### Targeting a prescribed density of Mo (bcc) via the pressure

Objective: the pressure at which Mo (bcc) has a density of 10.756 g/cm³, to within 0.060 g/cm³. Method: MEAM as implemented in LAMMPS 22 Jul 2025. Calculations are available only at the following settings: 0, 5, 10 and 20 GPa.

Starting at 0 GPa, the calculation returns 10.229 g/cm³.

It is known that pressure raises the density. As the value so far is too low, the search moves to 5 GPa, which gives 10.415 g/cm³.

A straight line through the last two runs reaches the target at about 14.2 GPa. The nearest available setting, 10 GPa, gives 10.589 g/cm³.

The step went the right way but fell short. A run further on, at 20 GPa, yields 10.910 g/cm³.

The search ends without a match. Adjacent settings 10 GPa and 20 GPa bracket the target of 10.756 g/cm³, yet both results fall outside the tolerance. The nearest result is 10.910 g/cm³, from 20 GPa, and a straight line between the two reaches the target near 15.2 GPa.